A wanted minimum direct gap among crystals that contain nitrogen

The search covers 9 crystals that contain nitrogen and looks for a minimum direct gap of 1.3 eV ± 0.1 eV. Each candidate gets its own PBE calculation in ABINIT. Already known for each candidate is the mean atomic mass, listed here:

| candidate | structure | mean atomic mass (u) |
|---|---|---|
| YGaIn2N4 | Cm | 55.54 |
| LiPN2 | I-42d | 16.48 |
| YGa4N5 | Immm | 43.78 |
| Mg2SiSnN4 | Pc | 31.43 |
| WN2 | P6_3/mmc | 70.62 |
| CaMgZnN2 | P2/c | 31.56 |
| InAlN2 | I-42d | 42.45 |
| Si5GeN8 | Pm | 23.22 |
| YAl4N5 | Immm | 26.69 |

Among crystals that contain nitrogen, earlier results show that a higher mean atomic mass mostly goes with a smaller minimum direct gap. This guides the choice.

We start with Mg2SiSnN4. Its minimum direct gap comes out as 2.2 eV. The result exceeds the target. We move to a higher mean atomic mass and pick InAlN2 (42.45 u), which gives 1.3 eV. This is the crystal sought. The search takes two runs in all.